## Screening crystals that contain nickel for a wanted density of states at the Fermi level

Here there are 8 crystals that contain nickel, and the goal is the one whose density of states at the Fermi level comes to 0.550 states/eV per atom, within 0.010 states/eV per atom. Each candidate is calculated separately with r2SCAN, using the unnamed plane-wave code. Here is the mean nearest-neighbour distance for each candidate, taken from earlier calculations:

```
candidate,structure,mean nearest-neighbour distance (Å)
Ni2AuSn,Heusler,2.66
Ni2PdSn,Heusler,2.61
NiTe,NiAs type,2.65
Ni2AgSn,Heusler,2.65
Co2NiSi6,I4/mmm,2.29
NiSi,P6_3/mmc,2.23
Ni2CuSn,Heusler,2.56
NiSi2,fluorite,2.33
```

Among earlier results for crystals that contain nickel, those with a larger mean nearest-neighbour distance mostly have a higher density of states at the Fermi level, so that is what guides the choice here.

Our first pick is Ni2CuSn. It comes out at 0.517 states/eV per atom.

We're below the target, so we pick Ni2PdSn, whose mean nearest-neighbour distance of 2.61 Å is larger. That gives 0.555 states/eV per atom.

This is the one we wanted, and the search ends after two runs.